Tuning the band gap of Ta2O5 (Pbam) through the share of Ta replaced by Nb

Question: at which share of Ta replaced by Nb does the band gap of Ta2O5 (Pbam) reach 3.12 eV, within 0.02 eV? Calculations with PBE in CP2K answer it. The geometries used here were relaxed with r2SCAN beforehand. The only available settings are 0, 25, 50, 75 and 100 %.

First run at 50 %: 2.83 eV. That is too low, and one run does not show which way to go, so a second run follows at 75 %: 2.74 eV. Turning to the other side, a run at 25 % gives 2.95 eV. The last step moved toward the target but fell short, so the next run is at 0 %, further on. It gives 3.12 eV. This meets the target of 3.12 eV within tolerance, and no further runs are needed.